Among 10 crystals of space group Immm that contain oxygen, one is sought whose maximum zone-centre phonon frequency without LO shift equals 585.2 cm⁻¹ to within 10.0 cm⁻¹. Calculations with PBEsol in VASP 6.6.1 are made for a single candidate at a time. Earlier calculations give the following values of mean nearest-neighbour distance for the candidates.

```
candidate  mean nearest-neighbour distance (Å)
SiSn3O8                                 1.9046
SrCd2O3                                 2.2826
Ca2CuO3                                 2.0382
Hf3SnO8                                 2.0709
Si3SnO8                                 1.7900
Sr2MnO3                                 2.1191
Sr2CuO3                                 2.1233
ZrGe2O6                                 1.9647
SrZn2O3                                 2.1013
Mg3Zn2O5                                2.1033
```

For crystals of space group Immm that contain oxygen, previous results indicate that the maximum zone-centre phonon frequency without LO shift is mostly lower where the mean nearest-neighbour distance is larger, and the search makes use of this.

Starting with Si3SnO8 gives a maximum zone-centre phonon frequency without LO shift of 911.8 cm⁻¹. The result lies above the target. The next choice, Sr2MnO3, has a larger mean nearest-neighbour distance of 2.1191 Å and gives 540.5 cm⁻¹. A straight line through the two most recent results gives an estimated mean nearest-neighbour distance of 2.0795 Å for the target. Hf3SnO8, whose mean nearest-neighbour distance of 2.0709 Å is the nearest available, gives 785.1 cm⁻¹. Linear estimate from the last two results: mean nearest-neighbour distance about 2.1103 Å. Closest remaining candidate: Mg3Zn2O5, at 2.1033 Å. Result: 581.4 cm⁻¹. The result is within tolerance of the target, which identifies this as the crystal sought.